Searching crystals of space group R3m for a wanted maximum zone-centre phonon frequency without LO shift

We search 10 crystals of space group R3m for a maximum zone-centre phonon frequency without LO shift of 244.0 cm⁻¹. The tolerance is 10.0 cm⁻¹. Candidates are calculated one at a time with PBEsol in VASP. Previous calculations already give one property for each candidate. That property is the bulk modulus. The table shows it.

| candidate | bulk modulus (GPa) |
|---|---|
| Mg2Zn3SeS4 | 66.5 |
| Al2GaIn2P5 | 76.9 |
| GaSbP6 | 53.7 |
| YAlO3 | 181.5 |
| Hg2TeS | 48.0 |
| ZnCdTe2 | 44.9 |
| CdPbTeSe | 55.6 |
| Zn2TeS | 59.9 |
| Hg2TeSe | 45.8 |
| Zn3CdSeS3 | 70.4 |

We know something from earlier results. In crystals of space group R3m, the maximum zone-centre phonon frequency without LO shift is mostly higher when the bulk modulus is higher. The search uses this.

The first candidate is Zn2TeS. Its maximum zone-centre phonon frequency without LO shift comes out as 298.0 cm⁻¹.

Too high. The next choice is Hg2TeSe, whose bulk modulus is lower, at 45.8 GPa. Its result is 160.4 cm⁻¹.

The linear estimate from the last two results is a bulk modulus of about 54.4 GPa. Among the remaining candidates, GaSbP6 is nearest, with 53.7 GPa. The result is 387.2 cm⁻¹.

Above the target, so we move to a lower bulk modulus. Hg2TeS (48.0 GPa) yields 239.2 cm⁻¹.

This is the crystal we were looking for. Its result matches the target, 244.0 cm⁻¹.